Which of 14 crystals that contain oxygen reaches a density of 4.47 g/cm³, within 0.20 g/cm³? To answer this, the density is calculated with vdW-DF2 in SIESTA, one candidate after another.

For all candidates the mean atomic mass is known in advance, as the following table shows.

| candidate | mean atomic mass (u) |
|---|---|
| Ca3ZnO4 (P-43m) | 31.2 |
| Ba2TaBiO6 (R-3) | 76.1 |
| Zn2P2O7 (C2/m) | 27.7 |
| SnSiO4 (C222_1) | 35.1 |
| Ba2TaBiO6 (Pmm2) | 76.1 |
| Ba3Hf2SnO9 (P4/mmm) | 68.8 |
| ScB3O6 (C2) | 17.3 |
| MgO (P4/mmm) | 20.2 |
| KBrO3 (P2_1/m) | 33.4 |
| BaSrHf2O6 (Fm-3m) | 67.8 |
| WSiO5 (I4mm) | 41.7 |
| SrHfO3 (cubic perovskite) | 62.8 |
| Mg3Zn5O8 (C2) | 33.0 |
| HfTi2GeO8 (Cm) | 39.6 |

Among crystals that contain oxygen, a higher mean atomic mass has mostly gone together with a higher density in earlier results, which provides a guide for the search.

1. Starting with MgO, the calculation gives a density of 2.10 g/cm³.
2. This falls short of the target, and the search therefore turns to a crystal with a higher mean atomic mass, namely WSiO5 (41.7 u). Its result is 4.47 g/cm³.

The search therefore ends with this crystal, which matches the target of 4.47 g/cm³ after two runs.